Using GPAW 26.7.0 with PBEsol, we looked for the biaxial strain in the (001) plane at which TaNbRu2 (P4/mmm) attains a strain normal to the plane of 2.2 %, accepting results within 0.2 %. Runs are available at -1.6, -0.8, +0.8 and +1.6 % and at no other settings.

Our first calculation was done at -0.8 %. It yields 1.0 %.

The value so far is too low. Since a crystal that is stretched in a plane usually gets thinner across it, the next run moved to -1.6 %, which gave 2.1 %. This is within the tolerance of the target value, so the search ends here after two runs.